Adjustment of the band gap of LiPSe2 (Cc) through the biaxial strain in the (100) plane

The aim is to identify the biaxial strain in the (100) plane for which the band gap of LiPSe2 (Cc) equals 0.976 eV to within 0.009 eV. This is addressed by calculations with GPAW at the PBE level. The settings accessible to the calculations are restricted to 0, +0.8, +1.6 and +2.4 %.

The initial run is performed at 0 % and gives 0.836 eV. A value that was too low was obtained at the extreme setting used first, so that only one side of the range was left to be searched. The calculation with +0.8 % gave 0.903 eV. Assuming a linear dependence between the last two points, the target would be reached at about +1.67 %. At +1.6 %, the nearest setting available, 0.973 eV is obtained. This is within the tolerance of the target, 0.976 eV, and the search was ended after three runs.